Which of 12 films with (001) faces has an ionisation energy of 5.33 eV, within 0.10 eV? The ionisation energy is calculated for one candidate at a time with r2SCAN in VASP. The structures used here come from an earlier relaxation with PBEsol.

From earlier calculations, the band gap values are as follows.

```
candidate         crystal structure                     film  band gap (eV)
MgGeO3(001)                    C2/c                   10.2 Å            3.2
AgAsO2(001)                      C2                   12.6 Å            2.6
Pb3SeS2(001)                   Immm                   19.0 Å            0.3
Mg4Sb2O(001)                 I4/mmm                   21.6 Å            0.1
SiO2(001)                         –    9 Å, O at the surface            4.2
Rh4BiAs3Te4(001)                  –  12 Å, Bi at the surface            0.2
Zr3Hf2O10(001)                    –   8 Å, Hf at the surface            3.7
TiO2(001)                         –   7 Å, Ti at the surface            1.9
ZrO2(001)                         –   8 Å, Zr at the surface            3.5
HfTiO4(001)                    C2/m                   12.9 Å            3.6
SnF2(001)                  P4_12_12                    8.2 Å            3.9
Li4HN(001)                        –  10 Å, Li at the surface            1.2
```

Earlier results for films with (001) faces show that those with a larger band gap mostly have a higher ionisation energy. This guides the choice.

For Rh4BiAs3Te4(001), the first candidate, the ionisation energy comes out as 4.56 eV. Since the value is below the target, a candidate with a larger band gap follows: Li4HN(001), at 1.2 eV. Result: 2.42 eV. With Li4HN(001), the result went the wrong way, so the band gap is not all that counts. The search goes on from here. To bring the value up, SiO2(001) is taken next, with a larger band gap of 4.2 eV. It gives 8.41 eV. The straight line through the last two results reaches the target at a band gap of about 2.7 eV, and AgAsO2(001) (2.6 eV) is closest among those left. It gives 5.25 eV. This is the crystal that was looked for, after four runs.